One by one, 11 crystals of four elements are calculated with HSE06@PBE in GPAW 26.7.0, with the goal of finding a band gap of 2.3 eV within 0.1 eV. Before these calculations, the crystal structures had been relaxed with PBEsol.

For every candidate, the mean atomic mass is known in advance and is given in the following table.

\begin{tabular}{lrr}
\hline
candidate & structure & mean atomic mass (u) \\
\hline
AlGaAu6F12 & R-3m & 75 \\
SrZnSO & Cmcm & 50 \\
Al2Ga3InN6 & P31m & 38 \\
Ge2PbTe2Se & P3m1 & 114 \\
AlInHgTe4 & I-4 & 122 \\
Cd7HgTe2Se6 & Amm2 & 107 \\
NaMgHI2 & P2/m & 60 \\
Mg2Pb3SeS4 & Imm2 & 88 \\
Al6SbAsP4 & Cm & 40 \\
MgZnIr4O8 & F-43m & 70 \\
Ca2ZrSnO6 & Amm2 & 39 \\
\hline
\end{tabular}

Earlier results for crystals of four elements show that those with a higher mean atomic mass mostly have a smaller band gap. This trend guides the choice among the candidates.

1. Starting with Ge2PbTe2Se, we obtain a band gap of 0.8 eV.
2. That falls short of the target, which points to a lower mean atomic mass. The next candidate is AlGaAu6F12 (75 u), and it yields 1.1 eV.
3. Being below the target, this result leads us to SrZnSO, which has a lower mean atomic mass of 50 u. The calculation returns 3.7 eV.
4. The last two results, joined by a straight line, point to a mean atomic mass of about 63 u. We take NaMgHI2, whose mean atomic mass of 60 u is closest, and obtain 3.2 eV.
5. A straight line through the last two results puts the target at a mean atomic mass of about 78 u. Among the remaining candidates, MgZnIr4O8 comes nearest, at 70 u, and it gives 2.3 eV.

This crystal is therefore the one being looked for, and the search stops.